Sought here is the share of Os replaced by Ru that gives AlOs (CsCl type) a bulk modulus of 213.28 GPa within 2.00 GPa. The values come from PET-OMAD-S in UPET. Runs are possible only at 0, 25, 50, 75 and 100 %.

A first calculation at 100 % returns 204.68 GPa. A first run at the outermost setting fell short, giving a value that was too low. Settings on the opposite side are all that remain. At 50 %, the result is 220.40 GPa.

Following a straight line through the last two runs leads to about 73 %. At 75 %, nearest to that, the result is 213.24 GPa. This falls within the tolerance, so the search for 213.28 GPa ends with three runs.